The aim was to find, among 13 crystals that contain tantalum, one whose density is 6.7 g/cm³ to within 0.3 g/cm³, calculating candidates one after another with LDA in VASP 6.6.1. We already had the mean atomic mass of each candidate, listed here.

```
candidate             structure  mean atomic mass (u)
Li2TaNbO6                  C2/m                    38
TaSnPb2O6                P4/mmm                    81
Ba4Sc2TaNbO12            I4/mmm                    55
Ta2Nb2AsN3                   C2                    83
Ta2Si2Ge3C                 Cmm2                    81
Ta2VN3                      P-6                    76
NaTaS3         cubic perovskite                    60
TaCoAgRu                   Pmmm                   112
LiTaO3                     R-3c                    47
TaSO                     Pmn2_1                    76
TiTaRu2                 Heusler                   108
Ti2Ta2PN3                I4/mmm                    66
Ba2TiTaO6                 Fm-3m                    60
```

Among crystals that contain tantalum, a higher mean atomic mass has mostly gone with a higher density in earlier results, and this guides which candidate to try.

A first calculation for TaSnPb2O6 yields a density of 10.1 g/cm³. The result exceeds the target, so the next choice was Ba4Sc2TaNbO12, with its lower mean atomic mass of 55 u. It gives 6.8 g/cm³. The target, 6.7 g/cm³, is thus matched within the tolerance, and the search ends with this crystal after two runs.